Search over biaxial strain in the (0001) plane for a set elastic constant C11 of MgZnO2 (R3m)

Goal for MgZnO2 (R3m): find the biaxial strain in the (0001) plane that gives an elastic constant C11 of 204.9 GPa, to within 0.6 GPa. Runs are done in Quantum ESPRESSO at the PBEsol level. We can set up runs at -0.75, 0, +0.75 and +1.5 % and at no other setting.

At 0 % the result is 213.1 GPa. Since the value is too high and the trend is unknown, a test run follows at +1.5 %: 204.8 GPa. That is within the tolerance of the target, so the search stops here.